Searching crystals of space group Cmcm for a given density

Among 10 crystals of space group Cmcm, I looked for one with a density of 5.462 g/cm³ to within 0.300 g/cm³, running PBE in VASP on one candidate after the other. The following list gives the mean atomic mass of each candidate, known in advance.

| candidate | mean atomic mass (u) |
|---|---|
| K3TaO3 | 49.5 |
| Os | 190.2 |
| Ti | 47.9 |
| Ca | 40.1 |
| B3N | 11.6 |
| WS | 108.0 |
| As | 74.9 |
| GeI | 99.8 |
| SiCN | 18.0 |
| MgF | 21.7 |

The choice follows a trend seen in earlier results for crystals of space group Cmcm: those with a higher mean atomic mass mostly have a higher density as well.

The first candidate is WS, with a density of 9.053 g/cm³. Too high. The next candidate is As, whose mean atomic mass is lower at 74.9 u, and it gives 5.434 g/cm³. That is within the tolerance, so this crystal is the one being looked for.